We look for the biaxial strain in the (001) plane that brings the mean nearest-neighbour distance of NaCrO2 (C2/m) to 2.071 Å, allowing a deviation of 0.002 Å. Each run uses PBEsol in VASP. The available settings are -4.5, -3, -1.5 and 0 %, and no other values can be run.

The search begins with a run at 0 %, which gives 2.084 Å. It is known that stretching a crystal usually moves its atoms apart. Since the value so far is too high, this points the search toward -1.5 %, and that setting gives 2.072 Å. No more runs are needed, since this result is within the tolerance of the target.